# Crystals that contain zinc: search by net spin moment per atom

Which of the 8 crystals that contain zinc has a net spin moment per atom of 0.86 μB, to within 0.04 μB? Calculations with WC in SIESTA answer this, taking one candidate at a time.

Known volume per atom of the candidates (earlier calculations):

| candidate | volume per atom (Å³) |
|---|---|
| Zn4CdCoO6 (R3) | 12.3 |
| Mg2ZnCuO4 (R3m) | 9.5 |
| Mn3Zn4Ag (Cmmm) | 13.5 |
| MnZn (CsCl type) | 12.7 |
| Mn2Zn2Te3Se (P3m1) | 22.2 |
| Mn3Zn4Cu (Cmmm) | 12.6 |
| Mn3Zn2O8 (C2/m) | 10.1 |
| Mn4ZnO8 (R-3m) | 10.6 |

Among crystals that contain zinc, a larger volume per atom has in earlier results mostly gone with a larger net spin moment per atom. The choice of candidates follows this rule.

The first run, on Mn3Zn2O8, yields 0.69 μB. Since the value lies below the target, Mn4ZnO8 is chosen for its larger volume per atom of 10.6 Å³. It yields 0.88 μB. With this result the crystal matches the target of 0.86 μB within the tolerance, and the search stops.